Which of the crystals of four elements has the wanted elastic constant C12

This section searches 12 crystals of four elements for one with an elastic constant C12 of 41.33 GPa. A deviation of 0.30 GPa is allowed. Each candidate is calculated separately with Stillinger-Weber in LAMMPS 22 Jul 2025.

The next table shows one value per candidate. It is the volume per atom, taken from earlier calculations.

| candidate | structure | volume per atom (Å³) |
|---|---|---|
| Hg8Te2Se3S3 | P3m1 | 28.15 |
| Hg4Te2SeS | P3m1 | 29.91 |
| Hg8Te4SeS3 | P3m1 | 29.47 |
| ZnCdHgTe3 | P3m1 | 31.85 |
| Zn2CdHg3Te6 | P3m1 | 31.81 |
| Zn4HgSeS4 | R3m | 21.47 |
| Zn3Cd2Se4S | R3m | 24.11 |
| Zn3Cd2HgSe6 | P3m1 | 25.15 |
| Zn3CdTe3Se | P3m1 | 28.11 |
| ZnCd2HgSe4 | P3m1 | 26.42 |
| Zn3Cd2HgTe6 | P3m1 | 30.98 |
| Cd4TeSe2S | P-42m | 28.43 |

The choice of candidate follows earlier results. For crystals of four elements, the elastic constant C12 mostly falls as the volume per atom rises.

For the first run, I chose ZnCdHgTe3. Its calculated elastic constant C12 is 35.74 GPa. This is too low. The next choice is Hg8Te4SeS3, which has a smaller volume per atom of 29.47 Å³. Its result is 39.37 GPa. The last two results define a straight line. On this line, the target lies at a volume per atom of about 28.18 Å³. The next candidate is Hg8Te2Se3S3, with 28.15 Å³. It gives 41.42 GPa. This crystal meets the target. No further candidates need to be checked.